To find which of 13 crystals that contain gallium has an elastic constant C33 of 67.6 GPa within 7.0 GPa, calculations with MACE-MPA-0 in MACE were carried out candidate by candidate.

For each candidate, the formation energy is known from previous calculations and is shown in the table below.

| candidate | structure | formation energy (eV/atom) |
|---|---|---|
| GaAlSb2 | P-4m2 | -0.17 |
| Lu4ScAl2GaO12 | R3 | -3.33 |
| GaAlAs2 | P-4m2 | -0.42 |
| Ga2InB2P5 | I-4m2 | -0.12 |
| GaIn2As3 | P3m1 | -0.26 |
| GaNi3Hg2 | P4/mmm | 0.01 |
| Ga6As5P | P3m1 | -0.36 |
| YGa2InO6 | P-3m1 | -2.36 |
| GaInP2 | P4/mmm | 0.02 |
| MgTi2Ga | I-4m2 | -0.11 |
| LiGaC | P6_3/mmc | 0.23 |
| GaInO3 | P6_3/mmc | -1.88 |
| Ga2In2Sb3N | R3m | 0.05 |

For crystals that contain gallium, earlier results indicate that the elastic constant C33 is mostly lower where the formation energy is higher. This was taken into account when the candidates were chosen.

The first candidate is Ga6As5P, whose elastic constant C33 was calculated as 150.4 GPa.

As the value exceeded the target, LiGaC, whose formation energy is higher at 0.23 eV/atom, was calculated next and gave 65.2 GPa.

Since the result corresponds to the target of 67.6 GPa, this crystal was taken as the one sought.